### Selecting from zinc vacancies in crystals that contain sulfur by their defect formation energies

Calculations with PET-OMat-S, carried out in UPET for one candidate after another, are used to find which of 13 zinc vacancies in crystals that contain sulfur has a defect formation energy of 1.79 eV within 0.09 eV. As a starting point, the maximum shift of a host atom of each candidate is taken from earlier calculations and shown in the table.

```json
[
  {"candidate": "Zn3Se2S", "crystal structure": "P6_3mc", "defect": "Zn vacancy (next to 4 Se), cell of 35 atoms", "max. shift of a host atom (Å)": 0.15},
  {"candidate": "Zn5TeSeS3", "crystal structure": "Imm2", "defect": "Zn vacancy (site 2 of 5), cell of 29 atoms", "max. shift of a host atom (Å)": 0.56},
  {"candidate": "Zn4Te3S", "crystal structure": "P-43m", "defect": "Zn vacancy, cell of 31 atoms", "max. shift of a host atom (Å)": 0.22},
  {"candidate": "Zn6SeS5", "crystal structure": "P3m1", "defect": "Zn vacancy (site 1 of 6), cell of 35 atoms", "max. shift of a host atom (Å)": 0.10},
  {"candidate": "Mg2Zn3SeS4", "crystal structure": "R3m", "defect": "Zn vacancy (site 3 of 3), cell of 39 atoms", "max. shift of a host atom (Å)": 0.09},
  {"candidate": "Zn5CdS6", "crystal structure": "P3m1", "defect": "Zn vacancy (site 3 of 5), cell of 35 atoms", "max. shift of a host atom (Å)": 0.19},
  {"candidate": "Zn6TeSe3S2", "crystal structure": "Pm", "defect": "Zn vacancy (site 1 of 6), cell of 23 atoms", "max. shift of a host atom (Å)": 0.20},
  {"candidate": "ZnHg2S3", "crystal structure": "P3m1", "defect": "Zn vacancy, cell of 23 atoms", "max. shift of a host atom (Å)": 0.15},
  {"candidate": "ZnCd2S3", "crystal structure": "Imm2", "defect": "Zn vacancy, cell of 29 atoms", "max. shift of a host atom (Å)": 0.12},
  {"candidate": "Zn2CdHgS4", "crystal structure": "P3m1", "defect": "Zn vacancy (site 2 of 2), cell of 31 atoms", "max. shift of a host atom (Å)": 0.21},
  {"candidate": "Mg3Zn3SeS5", "crystal structure": "P3m1", "defect": "Zn vacancy (next to 4 S), cell of 35 atoms", "max. shift of a host atom (Å)": 0.10},
  {"candidate": "Zn2TeS", "crystal structure": "P3m1", "defect": "Zn vacancy (next to 3 S and 1 Te), cell of 35 atoms", "max. shift of a host atom (Å)": 0.25},
  {"candidate": "CdZnS2", "crystal structure": "R3m", "defect": "Zn vacancy, cell of 27 atoms", "max. shift of a host atom (Å)": 0.16}
]
```

Earlier results for zinc vacancies in crystals that contain sulfur show that those with a larger maximum shift of a host atom mostly have a lower defect formation energy. This trend guides the choice of candidates.

For the Zn vacancy in Mg2Zn3SeS4, the first candidate, the calculation gives 3.68 eV. Since the value exceeds the target, the search moves to the Zn vacancy in Zn2TeS, whose maximum shift of a host atom of 0.25 Å is larger. Its result is 1.76 eV. This crystal is the one sought, and the search ends after two runs.